# Which of the point defects in crystals that contain tungsten has the change in volume per atom I need

I looked for a crystal among 13 point defects in crystals that contain tungsten with a change in volume per atom of -5.72 %, give or take 0.10 %. Each candidate was calculated in turn with PBE+D3(BJ) in VASP. The table below gives the distance to the site's neighbours of each candidate, taken from earlier calculations.

```
candidate	crystal structure	defect	mean distance to neighbours (Å)
WSnSe4	P-6m2	Bi-doped, cell of 24 atoms	2.8289
NbWSeS3	P3m1	8.33% As	2.5458
WMoS4	P-6m2	Sb-doped, −1% biaxial strain in the (0001) plane, cell of 24 atoms	2.5068
WSe2	P6_3/mmc	V-doped, −4.5% biaxial strain in the (0001) plane, cell of 24 atoms	2.4573
WS2	P6_3/mmc	25% N, +3% biaxial strain in the (0001) plane	2.0831
W4Te3Se5	P3m1	Nb-doped, cell of 36 atoms	2.6601
NbWSe3S	P3m1	V-doped, cell of 24 atoms	2.4956
TaWSe2S2	P3m1	12.5% Sb	2.9471
WMoTe2S2	P3m1	As-doped, cell of 36 atoms	2.5694
W2Mo2Te3Se5	P3m1	Nb-doped, cell of 36 atoms	2.6567
TaW3Se8	Pmm2	12.5% Bi	2.9975
NbW3S8	Imm2	6.25% Cl	2.4799
WMo3TeS7	P3m1	V-doped, cell of 36 atoms	2.4950
```

For point defects in crystals that contain tungsten, earlier results point to a pattern: a larger distance to the site's neighbours usually comes with a larger change in volume per atom. That is what I went by here.

The first candidate is Nb-doped W4Te3Se5, and its change in volume per atom comes out as 0.23 %.

To bring the value down I chose V-doped WSe2, with a smaller distance to the site's neighbours (2.4573 Å). It gives -0.71 %.

Too high. I moved to WS2 with 25% N, whose distance to the site's neighbours is smaller at 2.0831 Å, and got -5.70 %.

This crystal is the match, and the search is finished after three runs.